The task is to find, among 11 crystals that contain cobalt, a crystal whose density is 9.331 g/cm³ within 0.200 g/cm³. Calculations with EAM in LAMMPS 22 Jul 2025 treat one candidate after another.

For every candidate, the mean atomic mass is known in advance:

| candidate | mean atomic mass (u) |
|---|---|
| Fe3CoNi4 (Pm) | 57.7 |
| Co3NiPt (P3m1) | 86.1 |
| Al5Co (R-3c) | 32.3 |
| Co2NiCu (I4/mmm) | 60.0 |
| AlCoAg2 (Heusler) | 75.4 |
| FeCo2Pd (I4/mmm) | 70.0 |
| FeCoNi8PdPt (Pm) | 73.8 |
| FeCo3Pt2 (P3m1) | 103.8 |
| Fe3Co2Pd (P-3m1) | 65.3 |
| Co5Ni4Pd (P3m1) | 63.6 |
| Co2NiPt (Amm2) | 92.9 |

Previous work on crystals that contain cobalt shows that their mean atomic masses and densities mostly increase together, which guides the selection.

We begin with FeCo3Pt2. Its density comes out as 13.792 g/cm³. Since the value exceeds the target, FeCoNi8PdPt follows, with a lower mean atomic mass of 73.8 u. It yields 10.646 g/cm³. The last two results, joined by a straight line, reach the target at a mean atomic mass of about 61.3 u. Next comes Co2NiCu, the closest left at 60.0 u, which gives 8.877 g/cm³. Based on a straight line through the last two values, the target lies at a mean atomic mass of approximately 63.5 u. The closest candidate not yet calculated is Co5Ni4Pd, at 63.6 u, and its result is 9.162 g/cm³. Its value matches the target of 9.331 g/cm³ within the tolerance, so this is the crystal the search looked for.